Determination of the biaxial strain in the (001) plane that yields a prescribed strain normal to the plane in GaInP2 (P-4m2)

The biaxial strain in the (001) plane at which the strain normal to the plane of GaInP2 (P-4m2) reaches -1.533 %, within 0.200 %, is sought here by calculations with LDA in SIESTA. The settings considered here are restricted to -2, -1, +1 and +2 %.

At -2 %, a value of 1.940 % is obtained. It is known that a crystal that is stretched in a plane usually gets thinner across it. With the current value too high, the calculation was therefore repeated at +1 %, which yielded -0.985 %. A straight line through the last two runs reaches the target at about +1.6 %. The nearest available setting, +2 %, gives -1.988 %. None of the available settings reproduces -1.533 % within the tolerance. It lies between the values for the adjacent settings +1 % and +2 %, of which +2 % is the closer, with -1.988 %. A straight line through both results reaches the target at approximately +1.5 %.